We seek the strain along [010] under uniaxial stress at which Mg2PN3 (Cmc2_1) has a mean nearest-neighbour distance of 1.790 Å. A deviation of 0.001 Å is accepted. The mean nearest-neighbour distance is calculated with PET-OMAD-S, using UPET. Calculations are available only at the following settings: -2.4, -1.2, 0, +1.2 and +2.4 %.

At 0 %, the starting point, the value is 1.785 Å.

The current value is too low. We recall that stretching a crystal usually moves its atoms apart. This points to +2.4 % as the next setting, and the calculation gives 1.789 Å. That value falls within the tolerance, and the search stops here.